This section records a search for the strain along [0001] under uniaxial stress at which the mean nearest-neighbour distance of InAlN2 (P3m1) equals 1.980 Å to within 0.001 Å. All runs used PBEsol in VASP. Only the settings -1.5, 0, +1.5 and +3 % are open to calculation here.

I started at 0 %, which gives 1.972 Å.

So far the value is too low. Since stretching a crystal usually moves its atoms apart, I moved to +1.5 %, which gives 1.980 Å.

This meets the target: at +1.5 % the result is 1.980 Å, after two runs in all.